**Tuning the volume per atom of ZrTiV2Co4Si4 (Pm) by biaxial strain in the (001) plane**

Calculations with PBE, performed in VASP 6.6.1, are used to determine the biaxial strain in the (001) plane at which the volume per atom of ZrTiV2Co4Si4 (Pm) equals 12.68 Å³ to within 0.03 Å³. Calculations are available only at the following settings: -2, -1, 0, +1 and +2 %.

A first calculation is made at 0 % and returns 12.99 Å³.

So far the value is too high. It is known that stretching a crystal usually gives it more volume. The search therefore moves to −2 %, and the result is 12.69 Å³. The target of 12.68 Å³ is thereby met within the tolerance, and the search stops here.